Here the candidates are 10 crystals of space group R32 that contain oxygen, and the target is a band gap of 0.6 eV within 0.1 eV. We compute it with PBE in SIESTA for one crystal at a time. The table below lists the volume per atom for each candidate, taken from earlier calculations.

| candidate | volume per atom (Å³) |
|---|---|
| Sc4S3O3 | 16.099 |
| MgSnO3 | 11.973 |
| LaSn2PbO6 | 15.088 |
| GaInO3 | 11.851 |
| CaLaSn2O6 | 14.559 |
| SrSc2SnO6 | 13.268 |
| LaAl2BiO6 | 11.192 |
| HfHgO3 | 15.336 |
| HfZnO3 | 12.002 |
| Sc4Se3O3 | 17.497 |

What we know from crystals of space group R32 that contain oxygen is that a larger volume per atom tends to come with a smaller band gap. The choice of candidates follows from this.

Starting with Sc4S3O3, we find a band gap of 1.4 eV. The value exceeds the target, so Sc4Se3O3, with a larger volume per atom of 17.497 Å³, comes next and gives 0.6 eV. So this is the crystal we were looking for.